**Selection of crystals of space group Imm2 by band gap**

The aim is to identify, among 11 crystals of space group Imm2, a crystal whose band gap is 0.555 eV within 0.060 eV. Calculations with PBE+D3(BJ) in Quantum ESPRESSO 7.5 are performed on one candidate at a time. The calculations rest on crystal structures obtained beforehand by relaxation with PBEsol. The mean atomic mass of each candidate is already known and is listed in the following table.

```
candidate   mean atomic mass (u)
In5P3N2                       70
Cd3Te2Se                     112
In3As2N                       85
Mg3Se2S                       44
Cd3Se2S                       88
MgZn3O4                       36
Ga3As2P                       65
Zn3Se2S                       64
Al2GaAsP2                     43
AlGa4In2P7                    54
Zn3Hg2SeS4                    80
```

For crystals of space group Imm2, the band gap has been found in most cases to decrease as the mean atomic mass increases, which informs the selection of the next candidate.

The search begins with Ga3As2P, for which the calculation gives 0.902 eV.

Since the value exceeds the target, the search turns to a crystal with a higher mean atomic mass, namely Zn3Hg2SeS4 (80 u). The result is 0.522 eV.

This crystal is therefore the one sought, and the search concludes.